Screening crystals with the wurtzite structure by minimum optical phonon frequency

Here I try to find, out of 8 crystals with the wurtzite structure, one whose minimum optical phonon frequency is 112 cm⁻¹ within 7 cm⁻¹. Each candidate is calculated separately with r2SCAN+D3(BJ) in the unnamed plane-wave code.

I list below the mean nearest-neighbour distance of each candidate, as known from earlier calculations.

```
candidate  mean nearest-neighbour distance (Å)
GaN                                       1.94
AlSb                                      2.66
GaSb                                      2.64
BP                                        1.95
AlN                                       1.88
AlAs                                      2.45
AlP                                       2.36
InN                                       2.15
```

Earlier results for crystals with the wurtzite structure show that those with a larger mean nearest-neighbour distance mostly have a lower minimum optical phonon frequency. I used this to choose among the candidates. GaN comes first, and its minimum optical phonon frequency is 142 cm⁻¹. That is too high, so I take a crystal with a larger mean nearest-neighbour distance next: BP, with 1.95 Å. It gives 223 cm⁻¹. The result for BP moved away from the target, against the rule of thumb, so the mean nearest-neighbour distance is not all that counts. I continue the search. Since the value is above the target, I choose AlP, whose mean nearest-neighbour distance is larger at 2.36 Å. Its result is 110 cm⁻¹. So this crystal is the one I was looking for, found after three runs.